For SiGeSnN4 (Pm) we set out to find the biaxial strain in the (100) plane at which its volume per atom reaches 13.10 Å³, within 0.02 Å³, by calculation with SevenNet-l3i5 in SevenNet 0.13.0. Our runs are restricted to -1.5, -1, -0.5 and 0 %, which means any answer must come from among these points.

A first run at 0 % yielded 13.21 Å³. Since stretching a crystal usually gives it more volume, and the value found so far was too high, the search shifted to -0.5 %, where the result was 13.13 Å³. The last step went in the right direction but not far enough, so we continued further to -1.5 %, which gave 12.98 Å³. Since the results at -1.5 % and -0.5 % bracket the target, the next run was placed at -1 %, in between, and gave 13.05 Å³. The settings -1 % and -0.5 % are neighbours, and the target of 13.10 Å³ lies between their results, yet both miss it by more than the tolerance allows. The closest result came from -0.5 %, at 13.13 Å³, and a linear interpolation suggests the target would be reached at about -0.69 %.